At which biaxial strain in its plane does the ionisation energy of TiPbI3Cl3 (single layer) come to 6.95 eV, within 0.01 eV? I answered this with HSEsol calculations in VASP 6.6.1. The geometries were relaxed with PBEsol in a separate step before I ran these calculations. Runs can be done at -1.6, -0.8, 0, +0.8 and +1.6 % and at no other setting.

I started at 0 %, which gave 7.06 eV. The result lies above the target, but one run says nothing about the direction, so I added a run at +0.8 %. That gave 7.07 eV. This took the value further from the target. I went the other way, to −0.8 %, and got 7.00 eV. A linear estimate from the last two runs points to about −1.94 %. I used −1.6 %, the closest available setting, and it gave 6.95 eV. Since this lies within the tolerance, no further runs were needed. The search took four runs in total.

All runs mentioned so far are listed below in the order in which they were run.

| strain (%) | ionisation energy (eV) |
|---|---|
| 0 | 7.06 |
| 0.8 | 7.07 |
| −0.8 | 7.00 |
| −1.6 | 6.95 |